Setting the volume per atom of SiO2 (P6_222) by means of the strain along [1-100] under uniaxial stress

The question here is at which strain along [1-100] under uniaxial stress the volume per atom of SiO2 (P6_222) reaches 13.897 Å³, within 0.010 Å³. I answered it with SevenNet-0 calculations in SevenNet 0.13.0. I could run the calculations only at the following settings: -3.6, -2.4, -1.2 and 0 %.

A first run at 0 % resulted in 14.019 Å³.

The last result was too high, and because stretching a crystal usually gives it more volume, the following run used -2.4 %. It returned 13.894 Å³. This falls within the tolerance, and the search was complete.